Which of the point defects in crystals that contain tellurium has the wanted change in volume per atom

Goal: among 13 point defects in crystals that contain tellurium, find one whose change in volume per atom is 1.68 % within 0.20 %. Calculations use PET-OMAD-S in UPET, one crystal at a time.

Here is the distance to the site's neighbours of each candidate, taken from earlier calculations.

| candidate | crystal structure | defect | mean distance to neighbours (Å) |
|---|---|---|---|
| Hg2TeS | R3m | Bi-doped, cell of 28 atoms | 2.857 |
| CdHg3Te4 | P-43m | Li-doped, cell of 32 atoms | 2.700 |
| Cd4Te2SeS | R3m | Al-doped, cell of 32 atoms | 2.518 |
| Mg3ZnTe2S2 | Cmm2 | Br-doped, cell of 32 atoms | 2.928 |
| ZrTe | WC type | Hf-doped, cell of 36 atoms | 2.885 |
| AlCuTe2 | I-42d | Ge-doped, cell of 32 atoms | 2.740 |
| MgCdTeS | R3m | Cu-doped, cell of 28 atoms | 2.418 |
| Re3MoTe4S4 | R3m | As-doped, cell of 24 atoms | 2.622 |
| Al2CuAgTe4 | I-4 | S-doped, cell of 32 atoms | 2.364 |
| HgZnTe2 | P6_3mc | 6.25% P | 2.382 |
| AgPTeS | Cc | 25% As | 2.368 |
| PdPtTe4 | P-3m1 | S-doped, cell of 24 atoms | 2.480 |
| NbAu3Te4 | P-43m | Se-doped, cell of 32 atoms | 2.556 |

We use a trend from earlier results for point defects in crystals that contain tellurium: where the distance to the site's neighbours is larger, the change in volume per atom is mostly larger.

We calculate AgPTeS with 25% As first and get -4.45 %. The value is below the target. We move to a larger distance to the site's neighbours and try Hf-doped ZrTe (2.885 Å), which gives -0.15 %. This is too low, so we pick a crystal with a larger distance to the site's neighbours: Br-doped Mg3ZnTe2S2, at 2.928 Å. It gives 2.58 %. No crystal was found. The wanted distance to the site's neighbours should fall between 2.885 Å and 2.928 Å, going by the results and the rule behind the search. None of the remaining candidates falls there. Br-doped Mg3ZnTe2S2 came closest, with 2.58 %. The target was 1.68 %.